Using UPET with PET-OMAD-S, runs for NiCu (P4/mmm) at different values of biaxial strain in the (100) plane are made until the minimum optical phonon frequency comes within 2.00 cm⁻¹ of 171.72 cm⁻¹. We can run at 0, +1.5, +3 and +4.5 %, with nothing in between.

Run 1, at 0 %, comes out at 193.50 cm⁻¹. With the starting run at the edge of the range and its value too high, all remaining candidates lie on one side. Result for +3 %: 171.31 cm⁻¹. That is within tolerance, so the search stops here. For the record, interpolating between the runs puts exactly 171.72 cm⁻¹ near +2.94 %.